### The elastic constant C33 of crystals of two elements compared with a target value

Using PET-OMat-S in UPET, we calculate the elastic constant C33 of 9 crystals of two elements one by one until one reaches 162.1 GPa, within 5.0 GPa.

Previous calculations provide the volume per atom of each candidate. They are listed in the table below.

| candidate | volume per atom (Å³) |
|---|---|
| ZrO2 (I4/m) | 14.873 |
| MnCo6 (P-3m1) | 10.659 |
| AlNi4 (I4/m) | 11.164 |
| Ag5Pd3 (I4/mmm) | 16.770 |
| TiW4 (R-3m) | 16.076 |
| Si9Pb (I-4) | 21.952 |
| Nb5S4 (I4/m) | 17.529 |
| LiCu2 (P6/mmm) | 12.659 |
| La5Sn3 (P6_3/mcm) | 34.316 |

To choose among the candidates, we use what earlier results for crystals of two elements show: a larger volume per atom mostly comes with a lower elastic constant C33.

The first calculation, for La5Sn3, gives an elastic constant C33 of 49.7 GPa.

Since the result lies below the target, we turn to a crystal with a smaller volume per atom. This is Si9Pb, at 21.952 Å³, and it gives 127.8 GPa.

A linear estimate from the last two results places the target near a volume per atom of 16.522 Å³. The closest remaining candidate is Ag5Pd3, at 16.770 Å³. It gives 136.4 GPa.

That is too low, so the next candidate has a smaller volume per atom: ZrO2, with 14.873 Å³. It gives 160.4 GPa.

This crystal is the one that was looked for, so the search ends here.